To identify which of 9 crystals that contain sulfur had a band gap of 1.87 eV within 0.04 eV, the candidates were calculated individually with LMBJ in VASP 6.6.1. Structural relaxation had been carried out separately, with HSE06, prior to these calculations. For all candidates, the mean atomic mass was available beforehand. The values are listed below.

| candidate | mean atomic mass (u) |
|---|---|
| AlCuS2 (I-42d) | 38.7 |
| CuCSN (R3m) | 30.4 |
| AlAuS2 (P3m1) | 72.0 |
| In6TeSe2S12 (I4/m) | 64.7 |
| In6Te2SeS12 (I4/m) | 67.0 |
| SiS2 (I-42d) | 30.7 |
| In2SeS4 (I4/m) | 62.4 |
| In2S3 (R-3c) | 65.2 |
| In2TeS4 (I4/m) | 69.4 |

For crystals that contain sulfur, previous results indicated that the mean atomic mass and the band gap mostly moved in opposite directions, those with a higher mean atomic mass having a smaller band gap. This informed the selection.

SiS2 was calculated first, and its band gap was found to be 4.24 eV. The value lay above the target, so the search moved to a higher mean atomic mass. For AlAuS2, with 72.0 u, the calculation gave 1.86 eV. With this result the search was complete, as the crystal met the target.